Finding a crystal with a given formation energy among crystals of two elements

We search 10 crystals of two elements for one with a formation energy of -1.96 eV/atom, within 0.04 eV/atom. One candidate at a time is calculated with PBE+D4 in the unnamed plane-wave code.

The table below lists the volume per atom for each candidate. These values come from earlier calculations.

```json
[
  {"candidate": "TiCo (CsCl type)", "volume per atom (Å³)": 12.99},
  {"candidate": "KCl (zinc blende)", "volume per atom (Å³)": 43.14},
  {"candidate": "BeI2 (Ibam)", "volume per atom (Å³)": 33.23},
  {"candidate": "TiSi2 (Cmcm)", "volume per atom (Å³)": 13.87},
  {"candidate": "MgSe (zinc blende)", "volume per atom (Å³)": 26.17},
  {"candidate": "TaC (rock salt)", "volume per atom (Å³)": 11.06},
  {"candidate": "CdSe (rock salt)", "volume per atom (Å³)": 22.63},
  {"candidate": "PbSe (Cmcm)", "volume per atom (Å³)": 28.06},
  {"candidate": "NiGe (Pnma)", "volume per atom (Å³)": 13.36},
  {"candidate": "CoGe (C2/m)", "volume per atom (Å³)": 12.95}
]
```

For crystals of two elements, earlier results give a useful rule: when the volume per atom is larger, the formation energy is mostly lower. The choice below follows this rule.

The first calculation is for PbSe and gives -0.52 eV/atom. Too high. Following the rule of thumb, we pick KCl, with a larger volume per atom of 43.14 Å³. The result is -1.96 eV/atom. This crystal meets the target of -1.96 eV/atom within the tolerance. The search ends here, after two runs.